RbAlSiO4 (P6_3): the strain along [11-20] under uniaxial stress at which a target band gap is reached

This page records a search for the strain along [11-20] under uniaxial stress that gives RbAlSiO4 (P6_3) a band gap of 6.320 eV, within 0.010 eV. All runs were made with HSE06@PBE in GPAW. The calculations were done on structures that had previously been relaxed with PBE. Only the settings -3, -1.5, 0, +1.5 and +3 % can be used for the runs.

The first run is made at 0 %, and 6.226 eV is obtained. The result is too low, and the direction cannot be told from a single run. At -3 %, 6.326 eV is then found. 6.326 eV at -3 % is within the tolerance, so the target is met. Between the runs, interpolation gives about -2.82 % for exactly 6.320 eV.